## Matching a target surface energy among films that contain selenium

To identify which of 13 films that contain selenium has a surface energy of 0.44 J/m² within 0.01 J/m², we calculate the candidates one at a time with PBE in VASP. We collect the mean nearest-neighbour distance of the candidates, taken from earlier calculations, in the following table.

\begin{tabular}{lrrr}
\hline
candidate & crystal structure & film & mean nearest-neighbour distance (Å) \\
\hline
TlSe(101) & I4/mcm & 10.8 Å & 2.79 \\
Cd3TeSeS(100) & Imm2 & 8.9 Å & 2.62 \\
GaPSe4(100) & I-4 & 12.0 Å & 2.26 \\
MgSe(110) & rock salt & 3.9 Å & 2.52 \\
CoPtSeO(11-20) & R3m & 7.9 Å & 2.03 \\
Zn3Cd2SeS4(11-20) & R3m & 6.0 Å & 2.38 \\
Zn2Cd3TeSe4(010) & Cm & 8.6 Å & 2.54 \\
CsRbAu2Se2(010) & Amm2 & 14.3 Å & 2.82 \\
Pb3TeSeS(11-20) & P3m1 & 4.4 Å & 2.83 \\
SnSe(001) & rock salt & 12.1 Å & 2.77 \\
Mg5Te3Se2(100) & C2/m & 4.6 Å & 2.72 \\
PbSe(001) & rock salt & 12.4 Å & 2.89 \\
MgCd2Te2Se(11-20) & P3m1 & 4.5 Å & 2.67 \\
\hline
\end{tabular}

In earlier results for films that contain selenium, the surface energy is mostly lower where the mean nearest-neighbour distance is larger. This guides which candidate we examine next.

The first candidate, MgCd2Te2Se(11-20), gives 0.20 J/m².

The value falls short of the target, and we choose CoPtSeO(11-20), whose mean nearest-neighbour distance is smaller at 2.03 Å. It gives 0.44 J/m².

With this result, the search finds the crystal that matches the target of 0.44 J/m².